Search over biaxial strain in the plane normal to [001] for a target shortest interatomic distance in Ga2O3 (corundum)

The objective was a shortest interatomic distance of 1.952 Å (tolerance 0.002 Å) for Ga2O3 (corundum), adjusted through the biaxial strain in the plane normal to [001]. Runs were done in the unnamed code with PBE. The calculations could be set up at -3, -2.25, -1.5, -0.75 and 0 % and at no other settings.

At -3 %, the initial run yielded 1.922 Å. Because stretching a crystal usually moves its atoms apart, and because the value so far was too low, the search continued with -1.5 %. This run gave 1.937 Å.

A straight-line estimate through the last two results gave roughly 0.00 %. Rounded to the nearest available setting, 0 %, this yielded 1.952 Å. This was within the tolerance, and the search ended after three runs.